**Which of the crystals that contain fluorine has the wanted minimum direct gap**

TPSS calculations in Quantum ESPRESSO 7.5 are run one candidate at a time to find which of 14 crystals that contain fluorine has a minimum direct gap of 8.300 eV, within 0.300 eV. Before these calculations, all structures were relaxed with r2SCAN.

Each candidate's mean atomic mass is known beforehand and shown in the table below.

| candidate | structure | mean atomic mass (u) |
|---|---|---|
| NaBF4 | Cmcm | 18 |
| CaF2 | fluorite | 26 |
| Sr4Cl5F3 | P-43m | 49 |
| Sr2OF2 | Cmmm | 46 |
| BeF2 | P3_121 | 16 |
| HgF2 | fluorite | 80 |
| Ca2OF2 | Cmmm | 27 |
| MgF2 | fluorite | 21 |
| BaSrCl2F2 | Imma | 56 |
| Ca4Cl5F3 | P-43m | 33 |
| BaCaF4 | P4/mmm | 42 |
| Cs2NiF6 | Fm-3m | 49 |
| LiF | zinc blende | 13 |
| NaAgF2 | P3m1 | 42 |

Among crystals that contain fluorine, a higher mean atomic mass has mostly gone with a smaller minimum direct gap in earlier results. The search uses this as a guide.

The first candidate is BaSrCl2F2, with a minimum direct gap of 5.921 eV.

BaCaF4 follows, as its mean atomic mass of 42 u is lower and the last result was too low. The result is 7.126 eV.

From a linear estimate through the last two results, the target lies near a mean atomic mass of 28 u. The closest remaining candidate is Ca2OF2, at 27 u, giving 3.660 eV.

Contrary to the rule of thumb, the value for Ca2OF2 is further from the target, so more than mean atomic mass matters. The search proceeds. Since the result is too low, LiF is chosen for its lower mean atomic mass (13 u). It gives 8.399 eV.

The search is complete, since this crystal's result is within the tolerance.